This protocol describes a search for the strain along [110] under uniaxial stress at which the minimum direct gap of SiO2 (rutile) equals 8.524 eV within 0.020 eV. All runs use G0W0@PBE in VASP. We took the crystal structures from an earlier relaxation with LDA. The runs can only be carried out at the following settings: -2, -1, 0, +1 and +2 %.

At +1 %, the first calculation gives 8.413 eV.

Too low. To learn the direction, we make a second run at 0 %, which yields 8.528 eV. With this, the target of 8.524 eV is met within the tolerance, and the search stops.